Among 11 crystals that contain phosphorus, one is sought whose effective hole mass is 0.89 mₑ, within 0.03 mₑ. Each candidate is calculated in turn, using PBE+D3(BJ) in VASP 6.6.1.

Earlier calculations give the band gap for every candidate. They are listed below.

```
candidate         band gap (eV)
Si2AsP (Cm)               0.678
SnPF (P3m1)               0.514
B2PN (Pmm2)               0.503
LiAlSn2P4 (I-4)           1.235
Be2PI (P3m1)              1.534
B2PN (Cmm2)               0.602
GaInP2 (P-4m2)            0.954
Ba3Na3BiP2 (P-6)          0.495
Sb2AsPO8 (Pm)             2.980
Zr3HfP4I4 (P3m1)          1.426
Al2AsPSe4S4 (P2)          1.310
```

For crystals that contain phosphorus, a larger band gap mostly goes with a larger effective hole mass. The search uses this as a guide.

The first candidate is Zr3HfP4I4. Its effective hole mass comes out as 1.05 mₑ. This lies above the target. A crystal with a smaller band gap is tried next: GaInP2, at 0.954 eV. The result is 0.17 mₑ. A straight line through the last two results puts the target at a band gap of about 1.340 eV. Of the candidates left, Al2AsPSe4S4 comes nearest, at 1.310 eV. It gives 0.91 mₑ. This crystal is the one sought. The search took three runs.